## Finding the biaxial strain in its plane that sets the film height of SnO (single layer)

Calculations with LDA in CP2K 2026.2 are used to locate the biaxial strain in its plane at which the film height of SnO (single layer) equals 2.24 Å to within 0.01 Å. Runs are available only at 0, +1, +2 and +4 %.

A first calculation at 0 % yields 2.34 Å. With the first run at an end of the range and its result too high, the remaining candidates lie on one side. +2 % is run next and gives 2.29 Å. From the last two runs, a straight line places the target at roughly +4.0 %, so the nearest available setting, +4 %, is run next and gives 2.24 Å. The result matches the target of 2.24 Å within the tolerance, so the search stops after three runs.